Search over biaxial strain in the (0001) plane for a target mean nearest-neighbour distance of Mn2TeSe (P-6m2)

Using UPET 0.3.1 with PET-OMat-S, I looked for the biaxial strain in the (0001) plane at which the mean nearest-neighbour distance of Mn2TeSe (P-6m2) came to 2.758 Å, allowing a deviation of 0.004 Å. The calculations could only be run at -2.4, -1.2, 0, +1.2 and +2.4 %.

The first run, at 0 %, gave 2.740 Å. Since stretching a crystal usually moves its atoms apart and the current value was too low, the next run went to +2.4 %. That run gave 2.775 Å. Drawing a straight line through the last two results put the target at roughly +1.2 %, so I ran the closest available setting, +1.2 %. It gave 2.758 Å. This was within tolerance. The run at +1.2 % gave 2.758 Å, close enough to 2.758 Å, and the search took three runs.